To find the biaxial strain in the (0001) plane at which AlN (wurtzite) has a density of 3.317 g/cm³ (within 0.007 g/cm³), I ran a series of revPBE+D3(BJ) calculations in Quantum ESPRESSO 7.5. Runs are possible at -1.5, -0.75, 0, +0.75 and +1.5 % and at no other settings.

At 0 %, the calculation gives 3.302 g/cm³. At this point the result is too low. It is known that stretching a crystal usually lowers its density, so the search moves to -1.5 %. This gives 3.375 g/cm³. The next setting, -0.75 %, lies between -1.5 % and 0 %, whose results bracket the target. It gave 3.338 g/cm³. The search ends without a suitable setting. The target of 3.317 g/cm³ lies between the results for -0.75 % and 0 %, which are neighbouring settings, but neither result falls within the tolerance. The closer of the two is 0 %, with 3.302 g/cm³. A linear interpolation between the two results reaches the target at roughly -0.31 %.